The aim is to find, among 9 crystals of space group P4/mmm, one with a maximum zone-centre phonon frequency without LO shift of 448.13 cm⁻¹, within 20.00 cm⁻¹. Candidates are calculated one after another with PBE in SIESTA.

Previous calculations provide the volume per atom for all candidates:

| candidate | volume per atom (Å³) |
|---|---|
| NaBi | 29.5 |
| K2ReCl2F4 | 21.6 |
| In3Ag | 24.5 |
| Al2CuRh | 13.6 |
| La2PN | 23.7 |
| ZnCuO2 | 10.4 |
| Mg2ZnPd | 16.9 |
| Ga2NiPt | 14.1 |
| ZrHfN2 | 12.0 |

Among crystals of space group P4/mmm, a larger volume per atom mostly goes with a lower maximum zone-centre phonon frequency without LO shift, according to earlier results. The search uses this as a guide.

1. First comes Ga2NiPt, with a maximum zone-centre phonon frequency without LO shift of 193.87 cm⁻¹.
2. Since the value is too low, ZnCuO2 is chosen next for its smaller volume per atom, 10.4 Å³. It gives 662.99 cm⁻¹.
3. Joining the last two results by a straight line suggests a volume per atom of about 12.1 Å³. ZrHfN2, at 12.0 Å³, is the nearest remaining candidate and gives 492.88 cm⁻¹.
4. By a linear estimate from the last two results, the target lies near a volume per atom of 12.4 Å³. The closest candidate left is Al2CuRh (13.6 Å³). It gives 360.58 cm⁻¹.

The search ends without a match. Based on the results so far and the rule that guided the search, the wanted crystal should have a volume per atom between 12.0 Å³ and 13.6 Å³. None of the untried candidates falls in that range. The closest result was that of ZrHfN2, at 492.88 cm⁻¹.